**Crystals of space group P3m1 with a given elastic constant C44**

For 11 crystals of space group P3m1, the question is which one has an elastic constant C44 of 19 GPa within 1 GPa. Runs use Stillinger-Weber with LAMMPS 22 Jul 2025, one crystal at a time. The table lists the volume per atom of every candidate, taken from earlier calculations.

```
candidate   volume per atom (Å³)
Cd2HgSeS2                 25.847
Zn3Te2S                   25.493
Cd5HgSe4S2                26.777
Hg6Te3Se2S                30.217
Cd6Te3Se2S                30.199
Zn3Hg3SeS5                22.850
Hg2TeSe                   30.838
ZnHg3Se2S2                25.131
Hg6TeSeS4                 26.813
Hg4Te2SeS                 29.913
Zn6Te3Se2S                25.157
```

Among crystals of space group P3m1, a larger volume per atom has mostly gone with a lower elastic constant C44 in earlier results. The choice of the next candidate relies on this, within crystals of space group P3m1 only. The first candidate is Cd2HgSeS2, with an elastic constant C44 of 29 GPa. The next candidate, Hg2TeSe, has a larger volume per atom of 30.838 Å³ and gives 15 GPa. A linear estimate through the last two points gives a volume per atom of about 29.412 Å³, so Hg4Te2SeS, at 29.913 Å³, is next. It yields 15 GPa. The result falls short of the target. Next is Hg6TeSeS4, whose volume per atom is smaller at 26.813 Å³, and it gives 19 GPa. This crystal is the one sought, and the search ends after four runs.